The task is to find the thickness of a film with (100) faces at which the mean nearest-neighbour distance of BaIF (P4/nmm) reaches 2.8861 Å, within 0.0020 Å. This is answered by calculations with AM05 in SIESTA 5.4.2. The settings for which runs can be made are limited to 6.9, 9.2, 11.5 and 13.8 Å. Values between or beyond these cannot be calculated.

Starting at 9.2 Å, the calculation gives 2.8900 Å. The value is too high, but the direction in which to move is not yet known. A second run is therefore made at 6.9 Å, giving 2.8852 Å. This meets the target: at 6.9 Å, the result is 2.8852 Å, after two runs in total.